Target mean nearest-neighbour distance among crystals of space group Cm

Among 13 crystals of space group Cm, a crystal with a mean nearest-neighbour distance of 1.954 Å, within 0.040 Å, is sought. Each candidate is calculated in turn with PBEsol using VASP.

For every candidate, the mean atomic mass is known in advance, as listed here.

| candidate | mean atomic mass (u) |
|---|---|
| AlGa3As3P | 61.5 |
| Ga2SiGeO7 | 32.0 |
| MgSiO3 | 20.1 |
| Y2HfTiO7 | 46.9 |
| ZnCdHg2Te4 | 136.2 |
| TaNbS5 | 62.0 |
| Al2Ga3Sb3P2 | 69.0 |
| Sc2Al2GaInN6 | 34.4 |
| Ge6TeSe5 | 79.9 |
| Al2In2AsN3 | 50.1 |
| Ag2HgSiTe3O | 105.4 |
| Ga5SbAs2P4 | 62.0 |
| Ta2NbPO10 | 46.1 |

As a guide, earlier data on crystals of space group Cm show that the mean nearest-neighbour distance is mostly larger for those whose mean atomic mass is higher.

For TaNbS5, the first candidate, the mean nearest-neighbour distance comes out as 2.271 Å. The result is too high. The next candidate, Ga2SiGeO7, has a lower mean atomic mass (32.0 u) and gives 1.733 Å. Linear estimation from the last two results places the target near a mean atomic mass of 44.3 u. The closest remaining candidate is Ta2NbPO10, at 46.1 u, which gives 1.777 Å. The result is too low. The next candidate, AlGa3As3P, has a higher mean atomic mass (61.5 u) and gives 2.407 Å. The linear estimate from the last two results is a mean atomic mass of about 50.4 u. Al2In2AsN3, with 50.1 u, is the nearest remaining candidate. Its result is 2.027 Å. Drawing a straight line through the two latest results gives a mean atomic mass of roughly 47.9 u. Among the candidates left, Y2HfTiO7 (46.9 u) is closest and gives 1.940 Å. At 1.940 Å, the result for Y2HfTiO7 meets the target. In total, six runs were made.